Which of 13 crystals of space group C2/m that contain oxygen has a volume per atom of 12.0 Å³, within 0.3 Å³? We calculate the volume per atom for one candidate at a time with HSE06 in VASP. For guidance, the table below gives the known mean atomic mass of every candidate.

| candidate | mean atomic mass (u) |
|---|---|
| Y2Cu3BiO6 | 56.12 |
| SrBiO3 | 68.92 |
| Li2LaAlO4 | 30.47 |
| Sr2AgAuO4 | 68.01 |
| Y2AlCu3O6 | 40.95 |
| Ca2ScRuO6 | 32.22 |
| Mg2SiGeO6 | 24.53 |
| LaGaAu2O4 | 83.32 |
| KTlO | 86.49 |
| LaScAu2O4 | 80.23 |
| ZrHf2TiO8 | 52.01 |
| Ba2TaBiO6 | 76.06 |
| Mg2TiGeO6 | 26.51 |

For crystals of space group C2/m that contain oxygen, a higher mean atomic mass has mostly gone along with a larger volume per atom in earlier results. That trend guides which candidate to try.

The search opens with Y2Cu3BiO6, and its volume per atom is 15.9 Å³. That is too high, so we turn to a crystal with a lower mean atomic mass: Ca2ScRuO6, whose mean atomic mass is 32.22 u. It gives 11.9 Å³. That makes it the crystal the search was after, and it ends after two runs.